Search over pressure for a chosen mean nearest-neighbour distance of Sc2TaNbSe6 (R3)

The question for this entry: at which pressure does the mean nearest-neighbour distance of Sc2TaNbSe6 (R3) reach 2.618 Å, within 0.001 Å? We answer it with PET-OMAD-S calculations in UPET. Runs are possible only at 0, 0.5, 1 and 2 GPa.

At 0 GPa the result is 2.622 Å. Our last value was too high, and since pressure usually brings the atoms closer together, we know where to look next. The run at 1 GPa gives 2.614 Å. The linear estimate from the two latest results is about 0.50 GPa. At 0.5 GPa, the nearest available setting, the result is 2.618 Å. That meets the target of 2.618 Å within the tolerance, so no further runs are needed.